Search over strain along [001] under uniaxial stress for a target mean nearest-neighbour distance of ZrHfO4 (P-4m2)

To find the strain along [001] under uniaxial stress giving ZrHfO4 (P-4m2) a mean nearest-neighbour distance of 2.0526 Å (tolerance 0.0006 Å), a series of PET-OMAD-S calculations was run in UPET. Calculations are available only at the following settings: 0, +1, +2 and +3 %.

The first run, at +3 %, gives 2.0491 Å. Starting from an end setting gave a result that is too low. The search therefore proceeds in the one direction left open, to +1 %, where the result is 2.0568 Å.

A straight line through the last two points meets the target at about +2.1 %, so the next run is at +2 %, the nearest available setting. It gives 2.0529 Å. The result is within the tolerance, so no further runs are needed. Total: three runs.